The task is to locate the strain along [100] under uniaxial stress for which the uniaxial stress of Ni3Ag3Sn2 (Pm) equals -0.97 GPa, with a tolerance of 0.09 GPa. All runs use PET-OMat-S in UPET. Runs can be carried out at -1.6, -0.8, +0.8 and +1.6 %, and at no other settings.

A first calculation is made at +0.8 % and gives 0.48 GPa. As the result is too high and more stretching needs more tensile stress, the search moves to -1.6 %. That run gives -0.91 GPa. With this value inside the tolerance, no further runs are needed.